We have 12 crystals with the antifluorite structure. We look for one with a bulk modulus of 34 GPa, within 8 GPa. Each candidate is calculated separately with PBEsol, using the unnamed plane-wave code.

Earlier calculations give the volume per atom of each candidate. They are listed below.

| candidate | volume per atom (Å³) |
|---|---|
| Ni2Si | 12.1 |
| Zn2Si | 16.4 |
| Ca2Ge | 30.0 |
| Mg2C | 13.3 |
| Pd2Si | 15.1 |
| Co2B | 9.1 |
| Pt2Si | 15.3 |
| In2Rh | 20.7 |
| In2Au | 23.2 |
| Mg2Ge | 21.5 |
| Co2P | 11.0 |
| Zn2Ge | 17.5 |

What do earlier results tell us? For crystals with the antifluorite structure, the bulk modulus is mostly lower when the volume per atom is larger. We pick candidates with this in mind.

We start with Zn2Si. The result is 83 GPa.

The value exceeds the target. Next is In2Rh, with a larger volume per atom, namely 20.7 Å³. The calculation gives 108 GPa.

The value for In2Rh went away from the target. The volume per atom is clearly not the only factor. The search continues. We are too high. A crystal with a larger volume per atom should help. In2Au has 23.2 Å³ and gives 71 GPa.

This is too high. So we pick a crystal with a larger volume per atom: Ca2Ge, with 30.0 Å³. It gives 37 GPa.

This crystal is the one we were looking for.